# Which of the crystals of space group Amm2 has the wanted bulk modulus

SevenNet-0 calculations in SevenNet 0.13.0 are used to find, among 8 crystals of space group Amm2, one with a bulk modulus of 67 GPa. A result within 7 GPa counts as a match. Candidates are calculated one by one.

The volumes per atom of the candidates come from earlier calculations. They are as follows.

| candidate | volume per atom (Å³) |
|---|---|
| TaCo5IrMo | 12.338 |
| Hf3CoPd2Ge3 | 16.533 |
| Si2GeSnO8 | 9.625 |
| Ta2VRu3Si3 | 14.596 |
| Al4SiSnO10 | 10.393 |
| In4As3P | 28.680 |
| Ti4Ga2Fe5Co | 13.168 |
| Sc3Cd2AgSn3 | 22.959 |

Earlier data on crystals of space group Amm2 link the volume per atom to the bulk modulus. A larger volume per atom there mostly means a lower bulk modulus. This directs the search.

In4As3P is calculated first. It gives 45 GPa. The result is below the target. The next candidate should have a smaller volume per atom. Hf3CoPd2Ge3, at 16.533 Å³, gives 151 GPa. This is too high. A crystal with a larger volume per atom is next: Sc3Cd2AgSn3, with 22.959 Å³. It gives 67 GPa. The crystal meets the target. No further candidates are needed.